# Targeting a specified density in Al3Sb2As (P3m1) through control of strain along [0001] under uniaxial stress

The aim is to find the strain along [0001] under uniaxial stress at which the density of Al3Sb2As (P3m1) reaches 4.099 g/cm³, within 0.007 g/cm³. This is determined by a series of PBEsol calculations in Quantum ESPRESSO 7.5. Calculations are available only at the following settings: -3, -1.5, 0, +1.5 and +3 %.

The initial setting is -1.5 %. This gives 4.128 g/cm³. The result up to this point is too high. Given that stretching a crystal usually lowers its density, the setting +1.5 % is examined next. It gives 4.061 g/cm³. A linear estimate from the two latest runs gives approximately -0.2 %. The nearest available setting is 0 %, where the result is 4.095 g/cm³. This is within the tolerance around the target, and no further runs are needed. The search required three runs in total.

The table that follows lists each of the runs described above, ordered as they were performed.

| strain (%) | density (g/cm³) |
|---|---|
| -1.5 | 4.128 |
| 1.5 | 4.061 |
| 0 | 4.095 |